The target is a mean nearest-neighbour distance of 2.836 Å, within 0.020 Å. The candidates are 12 crystals that contain sulfur. They are calculated one after the other with PBEsol in VASP. The table lists the mean atomic mass of each candidate, which is already known:

| candidate | mean atomic mass (u) |
|---|---|
| Hg5Se2S3 (R-3m) | 125.7 |
| MnWSeS (P3m1) | 87.5 |
| InSbTe2S (R3m) | 104.8 |
| CaAgAuSiS4 (C2) | 62.7 |
| La2FeS2O2 (C2/m) | 61.4 |
| Ba3SrS6 (Imm2) | 69.2 |
| Li2CrGeS6 (R3) | 33.1 |
| MgPb2SeS2 (Imm2) | 97.0 |
| ZnCdSeS (Pmm2) | 72.2 |
| BaCu2S2 (I4/mmm) | 65.7 |
| MgCd3S4 (P-43m) | 61.2 |
| Ga2AgAsS2 (I-4m2) | 64.4 |

Among crystals that contain sulfur, those with a higher mean atomic mass mostly have a larger mean nearest-neighbour distance. We use this trend to choose the next candidate.

For the first candidate, BaCu2S2, the mean nearest-neighbour distance is 2.534 Å.

Too low. Next comes MgPb2SeS2, whose mean atomic mass is higher at 97.0 u. Its result is 2.749 Å.

A straight line through the two latest results hits the target at a mean atomic mass of roughly 109.7 u. The best match left is InSbTe2S with 104.8 u. Its value is 2.850 Å.

Its result meets the target of 2.836 Å. This crystal is the answer.